The aim is to find, among 10 crystals that contain gallium, a crystal whose band gap is 0.377 eV to within 0.090 eV. Each candidate is calculated in turn with r2SCAN+D3(BJ) using GPAW 26.7.0. These calculations start from structures that had already been relaxed with r2SCAN.

The table below gives the mean atomic mass of each candidate, which is already available.

| candidate | mean atomic mass (u) |
|---|---|
| AlGa5Sb2As4 (P1) | 77 |
| GaHg (Aem2) | 135 |
| Al3GaSb2As2 (Amm2) | 68 |
| Al5Ga3N8 (Pm) | 29 |
| GaAlAs2 (P-3m1) | 62 |
| GaN (rock salt) | 42 |
| CsGaCl3 (cubic perovskite) | 62 |
| AlGa2N3 (Immm) | 35 |
| GaN (zinc blende) | 42 |
| Ga3InAs4 (Amm2) | 78 |

Earlier results for crystals that contain gallium show that those with a higher mean atomic mass mostly have a smaller band gap, which helps guide the choice of the next candidate.

Starting with AlGa2N3, the calculation gives 1.921 eV. Being too high, this calls for a candidate with a mean atomic mass that is higher. AlGa5Sb2As4, at 77 u, gives 0.849 eV. As the result lies above the target, the search continues with Ga3InAs4, where the mean atomic mass is higher at 78 u, and obtains 0.431 eV. Since this meets the target value 0.377 eV, the search is finished.